Using UPET 0.3.1 with PET-MAD-S 1.6, the density is calculated for candidates from 14 crystals that contain tellurium, one at a time, until one reaches 5.114 g/cm³ within 0.100 g/cm³.

For each candidate, the mean atomic mass is available in advance, as follows.

| candidate | structure | mean atomic mass (u) |
|---|---|---|
| Ag2HgSnTe4 | Fmm2 | 130.7 |
| MgHgTe2 | Imma | 120.0 |
| CdTe | wurtzite | 120.0 |
| Sn6Te2Se3S | C2/m | 103.0 |
| ZnSn3Te4 | Pm-3m | 116.5 |
| Cu4TeSeS2 | P3m1 | 65.6 |
| CrWMoTeO12 | P4 | 40.7 |
| Pb3TeSeS | P3m1 | 143.4 |
| TaNbCu6Te8 | P-42m | 104.7 |
| Zn4PtTe4Se | P4mm | 104.6 |
| Mg3CdTe2SeS | Pmm2 | 68.9 |
| Sc2GeTe2Se2 | Imm2 | 82.2 |
| Cs4Hg2TeS3 | Pm | 115.7 |
| Zn5SnTeSe5 | P3m1 | 80.7 |

Among crystals that contain tellurium, a higher mean atomic mass has mostly gone with a higher density in earlier results. This trend is used to choose which candidate to try. Starting with Pb3TeSeS gives a density of 7.835 g/cm³. Since the result is above the target, Mg3CdTe2SeS is chosen next for its lower mean atomic mass of 68.9 u. Its result is 3.915 g/cm³. A straight line through the two most recent results gives an estimated mean atomic mass of 91.7 u for the target. Sc2GeTe2Se2, whose mean atomic mass of 82.2 u is the nearest available, gives 5.125 g/cm³. That matches the target of 5.114 g/cm³ to within tolerance, so this crystal is the one sought, found after three runs.